### Screening crystals that contain aluminium for a chosen formation energy

Here is a search problem. Which of these 8 crystals that contain aluminium has a formation energy of -0.31 eV/atom to within 0.07 eV/atom? We answer it with SevenNet 0.13.0 at the SevenNet-0 level, one candidate after another.

Earlier calculations give the volume per atom for each candidate, as listed here.

```
candidate	structure	volume per atom (Å³)
Al2CuPt	P4/mmm	14.06
AlGaSbP	Pm	24.81
Al2GeSnO6	R3	10.49
Sc2Al3GaN6	P4mm	9.76
LaAlO3	cubic perovskite	11.07
LuAl3	Cu3Au type	18.61
TiNbAlMo	F-43m	16.42
TiTaAl4	Imma	16.12
```

For crystals that contain aluminium, earlier results show the volume per atom and the formation energy mostly rising together, so a larger volume per atom suggests a higher formation energy. That guides our choice.

Starting with LuAl3, we get -0.42 eV/atom. This is too low, so a crystal with a larger volume per atom is chosen next: AlGaSbP, with a volume per atom of 24.81 Å³. It gives -0.29 eV/atom. The result is close enough, so the search can stop here with this crystal.